### Search for a target effective hole mass among crystals that contain cadmium

Calculations with PBE in FLEUR, made for one candidate at a time, are used to identify which of 9 crystals that contain cadmium has an effective hole mass of 0.31 mₑ, within 0.02 mₑ. Structural relaxation preceded the calculations and was carried out with PBEsol.

Earlier calculations give the minimum direct gap of each candidate, as listed below.

| candidate | structure | minimum direct gap (eV) |
|---|---|---|
| Mg3Cd2O5 | I4/mmm | 2.19 |
| NaCdCuTe2 | P-4m2 | 0.36 |
| CsCdCl3 | cubic perovskite | 2.44 |
| CdPb3Se3S | R3m | 0.43 |
| CdTe | zinc blende | 0.75 |
| K4CdAs2 | R-3m | 0.80 |
| CdS | zinc blende | 1.15 |
| CdPbTe2 | R3m | 1.40 |
| CdSe | zinc blende | 0.60 |

Previous results show a trend within crystals that contain cadmium: a larger minimum direct gap mostly goes with a larger effective hole mass. The search uses this to choose.

The search starts with CsCdCl3, whose effective hole mass is found to be 0.58 mₑ. Since the result exceeds the target, the next candidate is Mg3Cd2O5, with a smaller minimum direct gap of 2.19 eV. Its result is 0.70 mₑ. The rule of thumb fails for Mg3Cd2O5, whose result moved away from the target, indicating that the minimum direct gap does not account for everything. More candidates follow. A smaller minimum direct gap is needed after this high result, and CdS, at 1.15 eV, is calculated next, giving 0.30 mₑ. CdS meets the target with 0.30 mₑ, after three runs.